This search aimed to find the thickness of a film with (110) faces that brings the minimum direct gap of CdTe (zinc blende) to 1.311 eV, within 0.020 eV. All runs used PBEsol in VASP 6.6.1. Only the settings 6.9, 11.5, 16.1 and 20.6 Å were available for the runs.

The first run, at 6.9 Å, gave 1.509 eV. After the first run at the end of the range gave too high a value, the only settings left were on one side of it. We ran 16.1 Å next. The result was 1.137 eV.

Since the target fell between the values at 6.9 Å and 16.1 Å, we tried 11.5 Å, which lies between them, and got 1.298 eV. This was within the tolerance, so the search ended after three runs.